### Adjusting the biaxial strain in the (001) plane to reach a required density of GaAs (zinc blende)

The question is at which biaxial strain in the (001) plane the density of GaAs (zinc blende) reaches 5.16 g/cm³, within 0.01 g/cm³. This is answered by calculations with PBEsol in ABINIT. It should be kept in mind that calculations are possible at -1.2, 0, +1.2 and +2.4 % and at no other settings.

The first run, at 0 %, gives 5.29 g/cm³. The value so far is too high. Since stretching a crystal usually lowers its density, the next run uses +1.2 %, which gives 5.23 g/cm³. From a straight line through the two most recent results, the target should be met near +2.6 %. The run was made at +2.4 %, the nearest possible setting, giving 5.16 g/cm³. With this, the tolerance is satisfied and the search was stopped.